The aim is to find the biaxial strain in the (0001) plane that brings the density of Hf2SnTeS5 (P3m1) to 5.95 g/cm³, within 0.02 g/cm³. This is done by a sequence of calculations with r2SCAN+D3(BJ) in VASP. The settings open to calculation are restricted to 0, +1.5, +3 and +4.5 %.

The starting point is +3 %, for which 5.69 g/cm³ is found. Because the current result is too low and stretching a crystal usually lowers its density, the search proceeds to +1.5 %. The value found there is 5.81 g/cm³. If the last two runs are joined by a straight line, the target is reached at about -0.3 %. The nearest setting that can be used is 0 %, where the value is 5.94 g/cm³. This is within the tolerance, and the search ends.